The question addressed is which of 12 crystals that contain barium has a band gap of 2.591 eV, within 0.200 eV. The band gap is calculated one candidate at a time with r2SCAN in the unnamed code.

Values of formation energy from earlier calculations are given below for each candidate.

| candidate | formation energy (eV/atom) |
|---|---|
| BaAl3Cu (I4mm) | -0.2409 |
| Ba2RuBO6 (Fm-3m) | -1.7783 |
| BaSc2B2O7 (R32) | -3.1744 |
| Ba2CaSn3O9 (P-3m1) | -2.4135 |
| BaAl2B2O7 (R32) | -3.0613 |
| BaPdS3 (P6_3/mmc) | -1.1190 |
| Ba2Ag2O3 (C2/m) | -1.6570 |
| BaTa3O6 (R3m) | -2.3725 |
| Ba2TaAsO6 (Fm-3m) | -2.6745 |
| Ba2NaOsO6 (Fm-3m) | -2.2088 |
| Ba2TaGaO6 (P4/mmm) | -2.9765 |
| Ba3Ga2O6 (I4/mmm) | -2.5410 |

Earlier results for crystals that contain barium show that those with a higher formation energy mostly have a smaller band gap. This trend is used to guide the choice of candidates.

A first calculation was made for BaSc2B2O7, giving 4.641 eV. That is too high, so the next candidate should have a higher formation energy: Ba2NaOsO6, with a formation energy of -2.2088 eV/atom. It gives 0.000 eV. Drawing a straight line through the last two results gives a formation energy of about -2.7479 eV/atom for the target. Among those left, Ba2TaAsO6 (-2.6745 eV/atom) is nearest, and it yielded 2.612 eV. Since this crystal meets the target, it is taken as the result of the search, which required three runs.